Searching crystals that contain gallium for a target minimum direct gap

This memo tracks a search through 11 crystals that contain gallium for a minimum direct gap of 1.11 eV, within 0.20 eV. Each candidate is run separately with HSE06@PBE in GPAW. Structural relaxation was done separately and earlier, with r2SCAN.

For reference, the known values of mean atomic mass are:

```
candidate     structure  mean atomic mass (u)
LuAlGa2O6            R3                    44
Ga7BP8               Pm                    47
Hf2NbGaO8           I-4                    54
AlGaAg2S4           I-4                    55
Ga4InAs5            I-4                    77
CsGaO2            Fd-3m                    59
AlGaBAs3           P3m1                    55
AlGa2As3           Imm2                    65
Al4GaInAs6         C222                    62
AlGaB2N4             Cm                    22
MgAl2Ga2CdO8       Imm2                    33
```

Within crystals that contain gallium, the minimum direct gap is mostly smaller when the mean atomic mass is higher, based on earlier results. We lean on that here.

For the first candidate, LuAlGa2O6, the minimum direct gap is 5.23 eV. Since the value is too high, we try Ga4InAs5, which has a higher mean atomic mass of 77 u. Result: 0.96 eV. So this is the one, and the search ends here.